For MgS (rock salt), the pressure is varied until the minimum direct gap is 4.930 eV within 0.060 eV. Each run is a PBEsol calculation in VASP. The settings open to us are limited to 0, 5, 10 and 15 GPa.

First run at 5 GPa gives 4.172 eV. The value is below the target. A single run says nothing about direction, so 0 GPa is tried as well and gives 3.707 eV.

Drawing a straight line through the last two results puts the target near 13.2 GPa. Next run at 15 GPa, the nearest available, gives 4.944 eV. Target reached within the tolerance after three runs, so no further runs are needed.